### Searching among crystals with the wurtzite structure for a chosen band gap

Among 12 crystals with the wurtzite structure, the aim is one with a band gap of 2.2 eV, give or take 0.2 eV. The band gap is calculated with AM05 in SIESTA for one candidate after another. As a starting point, here is the volume per atom of each candidate from earlier calculations.

| candidate | volume per atom (Å³) |
|---|---|
| BSb | 18.2 |
| SiC | 10.5 |
| BiSb | 41.4 |
| AlAs | 23.3 |
| AlN | 10.5 |
| GaN | 11.5 |
| CuI | 27.4 |
| InN | 15.8 |
| SiGe | 21.7 |
| CuBr | 22.6 |
| BN | 5.9 |
| HgS | 26.0 |

Guided by earlier results for crystals with the wurtzite structure, the search relies on the finding that those with a larger volume per atom mostly show a smaller band gap. First up is HgS, with a result of 0.0 eV. Below the target, then. Next in line is GaN, chosen for its smaller volume per atom of 11.5 Å³, and it gives 1.9 eV. To bring the value up, a crystal with a smaller volume per atom is chosen: SiC, at 10.5 Å³. It gives 2.1 eV. This crystal fits, and the search ends here.